We look for the share of O replaced by S that brings the density of PbO (Pbcm) to 7.63 g/cm³, with a tolerance of 0.10 g/cm³, using rVV10 calculations in Quantum ESPRESSO 7.5. Calculations are possible at 0, 25, 50, 75 and 100 %, but not at any setting in between.

The first run, at 25 %, gives 8.25 g/cm³. The value is too high. A second run, at 0 %, is needed to see which direction helps, and it gives 9.33 g/cm³. A linear estimate from the last two runs puts the target at about 39 %. The nearest setting we can use is 50 %, giving 7.68 g/cm³. This is within the tolerance, so the search stops here.